Which of 10 films with (11-20) faces that contain sulfur had an ionisation energy of 5.035 eV, within 0.070 eV? The ionisation energy was calculated for one candidate at a time with PBE in Quantum ESPRESSO. Previous calculations supplied the starting point, namely the band gap of each candidate, listed here.

| candidate | crystal structure | film | band gap (eV) |
|---|---|---|---|
| CdPbSeS(11-20) | R3m | 6.2 Å | 2.04 |
| Ca3Se2S(11-20) | P-6m2 | 4.1 Å | 2.56 |
| Cd5SeS4(11-20) | R3m | 4.2 Å | 2.02 |
| Mg5Se2S3(11-20) | R3m | 4.1 Å | 2.92 |
| Zn4CdTe2S3(11-20) | R3m | 6.2 Å | 1.87 |
| MgZn4SeS4(11-20) | R3m | 3.9 Å | 2.99 |
| KBiS2(11-20) | R-3m | 8.3 Å | 2.07 |
| CaBe2CS(11-20) | P3m1 | 3.4 Å | 1.11 |
| Zn5SeS4(11-20) | R3m | 5.8 Å | 2.30 |
| CdPb3S4(11-20) | R-3m | 4.2 Å | 2.01 |

Earlier results for films with (11-20) faces that contain sulfur showed that those with a larger band gap mostly had a higher ionisation energy, and this guided the choice.

The calculation for CdPbSeS(11-20), the first candidate, gave 5.200 eV.

Too high, and the search moved to a smaller band gap, choosing CdPb3S4(11-20) (2.01 eV), which gave 4.988 eV.

That was close enough to 5.035 eV, so this crystal was the one the search had been looking for. It took two runs.